A defect formation energy of 2.284 eV is wanted, within 0.500 eV. The candidates are 14 point defects in crystals that contain scandium. Each is calculated in turn, with r2SCAN in VASP 6.6.1. Earlier work provides outward shift of the neighbours for each candidate, as listed in the following table.

```
candidate	crystal structure	defect	mean outward shift of neighbours (Å)
ScGeBiTe4	–	Ge-on-Te antisite (next to 3 Bi and 3 Ge), sheet, cell of 28 atoms	-0.2
YScO3	P2_1/m	Y vacancy, cell of 29 atoms	0.3
MgScGaO4	Imma	Mg vacancy, cell of 27 atoms	0.2
ScGaN2	P3m1	Ga-on-Sc antisite, cell of 36 atoms	-0.1
YSc3Al2N6	P3m1	N vacancy (site 5 of 6), cell of 47 atoms	0.1
ScAl2GaO6	R3	Al vacancy (site 1 of 2), cell of 39 atoms	0.2
ScZrAgSe4	Imma	Zr vacancy, cell of 27 atoms	0.0
YSc2InN4	P2/m	N vacancy (next to 2 In, 3 Sc and 1 Y), cell of 31 atoms	0.0
Sc2CdO4	spinel	Sc vacancy, cell of 27 atoms	0.2
YSc2In2N5	R3m	Y-on-In antisite (site 1 of 2), cell of 30 atoms	0.0
ScInO3	R-3	In vacancy, cell of 39 atoms	0.2
LuScAlInO6	R3	In-on-Al antisite, cell of 40 atoms	0.2
YSc3AlN5	Cm	Y-on-Sc antisite (site 1 of 3), cell of 30 atoms	0.1
MgSc2S4	spinel	Mg-on-S antisite, cell of 28 atoms	0.6
```

Earlier results are available for point defects in crystals that contain scandium. They show that those with a larger outward shift of the neighbours mostly have a higher defect formation energy, and the candidates are chosen accordingly.

1. For the In-on-Al antisite in LuScAlInO6, taken first, a defect formation energy of 4.015 eV is found.
2. The result is too high. A smaller outward shift of the neighbours is therefore sought. The N vacancy in YSc3Al2N6 is chosen (0.1 Å), and it gives 4.216 eV.
3. The result for the N vacancy in YSc3Al2N6 does not follow the rule of thumb. It is further from the target. More than the outward shift of the neighbours must matter. The search continues. Since the value is too high, we move to a smaller outward shift of the neighbours and calculate the Zr vacancy in ScZrAgSe4 (0.0 Å), which yields 7.648 eV.
4. For the Zr vacancy in ScZrAgSe4, the value moved the wrong way. The outward shift of the neighbours is therefore not the only factor. The search goes on. We need to come down, so we choose the Ge-on-Te antisite in ScGeBiTe4, whose outward shift of the neighbours is smaller, at -0.2 Å. This gives 2.080 eV.

The crystal sought has therefore been found.